Goal: find the strain along [1-100] under uniaxial stress at which the volume per atom of FeCO3 (R-3c) reaches 10.31 Å³, within 0.01 Å³. Calculations with PET-OMat-S in UPET. Runs are possible only at -3, -1.5, 0 and +3 %.

Starting at -1.5 %: 10.14 Å³. Current result: too low. Because stretching a crystal usually gives it more volume, +3 % is the setting to try next. The run gives 10.31 Å³. This result is close enough to 10.31 Å³, and the search ends.